A search was made for the pressure that brought the density of Mg2Sn (antifluorite) to 3.797 g/cm³, within 0.006 g/cm³, using calculations with LDA in GPAW. Runs were possible only at the following settings: 0, 0.5, 1 and 1.5 GPa.

The first run, at 0 GPa, gave 3.762 g/cm³. The current value was too low, and because pressure raises the density, the search turned to the side this implied. At 0.5 GPa the result was 3.801 g/cm³. The value was within the tolerance, so the search concluded after two runs. Interpolation between the runs indicated that exactly 3.797 g/cm³ would be reached at about 0.449 GPa.